At which share of Br replaced by Cl does the volume per atom of Sr2IBr3 (P-6m2) reach 46.62 Å³, within 0.30 Å³? Calculations with r2SCAN in GPAW answer this. We can run at 0, 33.3, 66.7 and 100 % and at no other setting.

A first calculation at 0 % yields 49.15 Å³. Since the first run was already at an end of the range and came out too high, all remaining settings lie on one side. 33.3 % is next and gives 46.79 Å³. This lies close enough to the target of 46.62 Å³, and the search is complete after two runs.